From 15 crystals of space group P3m1, a crystal is to be identified whose Fermi velocity is 10.799 ×10⁵ m/s, within 0.300 ×10⁵ m/s. The Fermi velocity is obtained one candidate at a time from PBE calculations in FLEUR MaX-R8.1. The structures entering these calculations were taken from an earlier relaxation with r2SCAN.

For each candidate, the already known mean atomic mass is listed below.

| candidate | mean atomic mass (u) |
|---|---|
| InCuAg2 | 98.53 |
| Ti2AlCu | 46.57 |
| CuAgAuSn | 121.77 |
| TiWC | 81.24 |
| Ti2AlPt | 79.45 |
| Ti2AlRu | 55.95 |
| AlWCO | 59.71 |
| NbAlN2 | 36.98 |
| AlWAsC | 74.44 |
| TaWN2 | 98.20 |
| GeSnPbC | 102.64 |
| InAg2Au | 131.88 |
| TaSiC2 | 58.26 |
| AgSn | 113.29 |
| WMoN2 | 76.95 |

Earlier results for crystals of space group P3m1 show that those with a higher mean atomic mass mostly have a higher Fermi velocity. This guides the choice of candidates.

The search begins with WMoN2. Its Fermi velocity is calculated to be 3.623 ×10⁵ m/s. To raise the result, the search moves to a higher mean atomic mass: InAg2Au, with 131.88 u, gives 10.857 ×10⁵ m/s. This crystal is therefore the one sought, and the search ends.